The goal is a volume per atom of 35.827 Å³ for K4NiPt (R-3m), within 0.020 Å³. We change the strain along [1-100] under uniaxial stress and calculate the volume per atom with PBEsol, using VASP 6.6.1. You can run the calculation at -1, 0, +1 and +2 %, but at no other setting.

At 0 %, the first run gives 35.938 Å³. The value so far is too high. Since stretching a crystal usually gives it more volume, we move to -1 %. It gives 35.827 Å³. This is close enough to 35.827 Å³. We stop after two runs.